At what share of Pb replaced by Ag does Pb (fcc) reach a mean nearest-neighbour distance of 3.104 Å, to within 0.030 Å? I run PBEsol calculations in Quantum ESPRESSO 7.5 to answer that. Keep in mind that the setup allows 0, 25, 50, 75 and 100 % and nothing else.

At 0 %, the first run comes out at 3.487 Å. The first run was made at an extreme of the available settings, and the value obtained was too high. Only the settings on one side therefore remain, and 50 % is taken next. It gives 3.102 Å. It falls within the tolerance, which ends the search after two runs. Interpolating between the results, I estimate exactly 3.104 Å at about 49.7 %.